## A target minimum direct gap sought across films that contain aluminium

The aim is to identify, among 11 films that contain aluminium, a crystal whose minimum direct gap is 2.3 eV to within 0.1 eV. Candidates are calculated one after another with PBEsol using the unnamed plane-wave code. Each candidate's mean nearest-neighbour distance has already been calculated. The values are given in the table below.

| candidate | crystal structure | film | mean nearest-neighbour distance (Å) |
|---|---|---|---|
| Al4GaSb5(100) | Imm2 | 8.7 Å | 2.65 |
| AlIn2Sb2As(100) | Imm2 | 4.4 Å | 2.56 |
| Al2In3As5(11-20) | R3m | 6.3 Å | 2.53 |
| GaAlN2(100) | P-4m2 | 14.1 Å | 1.89 |
| Al2SbP(11-20) | P3m1 | 18.4 Å | 2.43 |
| Al2Ga2In2Sb3As3(10-10) | – | 7 Å, Sb at the surface | 2.53 |
| Mg2AlAgS4(100) | I-42m | 14.2 Å | 2.31 |
| Al2GaAs2P(11-20) | P3m1 | 5.9 Å | 2.39 |
| Al2O3(11-20) | R3m | 6.0 Å | 1.78 |
| ScAlN2(110) | P4/mmm | 4.3 Å | 2.04 |
| Al5GaN6(10-10) | P31m | 14.1 Å | 1.86 |

Earlier results for films that contain aluminium show that those with a larger mean nearest-neighbour distance mostly have a smaller minimum direct gap. This guides the choice of the next candidate. The first candidate is Al2O3(11-20), with a minimum direct gap of 4.1 eV. The value is above the target. Next comes a crystal with a larger mean nearest-neighbour distance: Mg2AlAgS4(100), at 2.31 Å. Its result is 1.7 eV. Too low, so the search moves to a smaller mean nearest-neighbour distance. ScAlN2(110), with 2.04 Å, gives 1.1 eV. Contrary to the tendency assumed, ScAlN2(110) gives a result further from the target. Other factors besides the mean nearest-neighbour distance evidently play a part. Since the result is below target, Al5GaN6(10-10) is chosen for its smaller mean nearest-neighbour distance of 1.86 Å. It gives 3.0 eV. A straight line through the last two results puts the target at a mean nearest-neighbour distance of about 1.93 Å. Of the remaining candidates, GaAlN2(100) comes nearest (1.89 Å) and gives 2.3 eV. As the result falls within the tolerance, this crystal is the one the search was for.